Selection of a crystal with a given formation energy from crystals of space group P4/mmm

This page records a search among 13 crystals of space group P4/mmm for a formation energy of -0.358 eV/atom, within 0.070 eV/atom. Each candidate is calculated in turn with RPA@r2SCAN in VASP 6.6.1. The calculations were done on structures that had previously been relaxed with r2SCAN.

For each candidate, the mean atomic mass is known beforehand. These values are listed here.

| candidate | mean atomic mass (u) |
|---|---|
| Al4Ni3Rh | 48.4 |
| CdGeSe2 | 85.7 |
| IrW | 188.0 |
| Ti3Co2Cu | 54.2 |
| CuW | 123.7 |
| CoW | 121.4 |
| Pt2SeS | 125.3 |
| TiAl2Pt | 74.2 |
| SrAgO2 | 56.9 |
| RhW | 143.4 |
| HfInN2 | 80.3 |
| K2TaNbO6 | 44.8 |
| TaCo2Ru | 100.0 |

The candidates were chosen with the help of a trend seen in earlier results for crystals of space group P4/mmm: where the mean atomic mass is higher, the formation energy is mostly higher as well.

For HfInN2, the first candidate, a formation energy of -0.634 eV/atom is calculated. The result is below the target. TaCo2Ru, whose mean atomic mass is higher (100.0 u), is calculated next, and -0.167 eV/atom is obtained. The linear estimate from the last two results is a mean atomic mass of about 91.9 u. The remaining candidate nearest to that is CdGeSe2, at 85.7 u, and it gave -0.359 eV/atom. With -0.359 eV/atom, CdGeSe2 lies within the tolerance, and the search ends after three runs.